We search for the biaxial strain in the (11-20) plane that brings the Fermi velocity of AuSn (NiAs type) to 11.114 ×10⁵ m/s. The tolerance is 0.020 ×10⁵ m/s. All runs use PBE in FLEUR MaX-R8.1. The crystal structures were relaxed beforehand with PBEsol. Calculations can be done for 0, +1, +2 and +3 % and for no other setting.

A run at 0 % comes first. It gives 11.414 ×10⁵ m/s. The first run sat at the edge of the available settings. Its value came out too high. All remaining candidates lie on one side, and +2 % is next. It yields 11.272 ×10⁵ m/s. That step helped, but not enough. We go on to +3 %. There the value is 11.101 ×10⁵ m/s. This is within the tolerance of the target, 11.114 ×10⁵ m/s. The search ends here, after three runs.